This exercise looks for a band gap of 1.877 eV, within 0.200 eV, among 12 crystals of three elements. Candidates are run one after the other with r2SCAN0 in VASP 6.6.1. The crystal structures were relaxed with PBEsol before these calculations.

The mean atomic mass needs no new calculation. Its values for all candidates are:

| candidate | mean atomic mass (u) |
|---|---|
| Sc3GaN4 (Cmmm) | 33 |
| Si3Ge3N8 (Pm) | 30 |
| TiGe2O6 (C2) | 32 |
| HfSn3O6 (P4/mmm) | 63 |
| Ge2SnC3 (P3m1) | 50 |
| Mg3CdF8 (Pmmm) | 28 |
| ScTaO4 (Cmmm) | 48 |
| ScPtSb (half-Heusler) | 121 |
| KMgSb (P4/nmm) | 62 |
| Cd2TeS (P3m1) | 96 |
| MgCrO4 (Cmcm) | 23 |
| LiScO2 (Pnma) | 21 |

The search is guided by earlier results for crystals of three elements: where the mean atomic mass is higher, the band gap is mostly smaller.

The search begins with TiGe2O6, which gives 6.987 eV. This is too high, so the next candidate has a higher mean atomic mass: Cd2TeS, with 96 u. It gives 1.870 eV. This crystal meets the target of 1.877 eV, and the search stops here.